## Finding the strain along [110] under uniaxial stress that gives AlInP2 (P-4m2) a chosen volume per atom

The aim is to find the strain along [110] under uniaxial stress at which the volume per atom of AlInP2 (P-4m2) reaches 23.467 Å³, within 0.008 Å³. Calculations with PBE in VASP answer this. Runs could be carried out at -1, -0.5, 0, +0.5 and +1 % and at no other setting.

The search begins at 0 %, which gives 23.428 Å³.

It is known that stretching a crystal usually gives it more volume. With the current value too low, this fixes the side on which the next setting lies. The run at +0.5 % gave 23.465 Å³. With this result, the target of 23.467 Å³ is met within the tolerance. The search is complete.